# Finding the biaxial strain in the (010) plane that gives Ga2O3 (C2/m) its target density

This search fixes the biaxial strain in the (010) plane for which Ga2O3 (C2/m) reaches a density of 5.65 g/cm³, give or take 0.02 g/cm³. Calculations: vdW-DF-cx, SIESTA 5.4.2. The setup allows runs at -1.5, 0, +1.5 and +3 % and at no other settings.

The run at -1.5 % gives 5.89 g/cm³. The value so far is too high. Since stretching a crystal usually lowers its density, the next run moves to 0 %, which gives 5.76 g/cm³. Drawing a straight line through the last two points puts the target near +1.3 %. At +1.5 %, the nearest option, we obtain 5.64 g/cm³. The result falls within the tolerance, and the search ends.